The aim is to find the strain along [0001] under uniaxial stress at which GaIn3TeSe3 (P3m1) has a band gap of 0.48 eV, to within 0.01 eV. Runs are made with PBE+D3(BJ) in GPAW 26.7.0. Possible runs are restricted to the settings -2, -1, 0, +1 and +2 %.

Starting at 0 %, the value comes out as 0.35 eV. That is lower than wanted, but from one run the direction is unclear. A run at -2 % gives 0.21 eV. A linear estimate through the two latest runs points to about +1.9 %. Taking the nearest setting, +2 %, we obtain 0.48 eV. Since this lies within the tolerance, the setting is accepted and the search ends.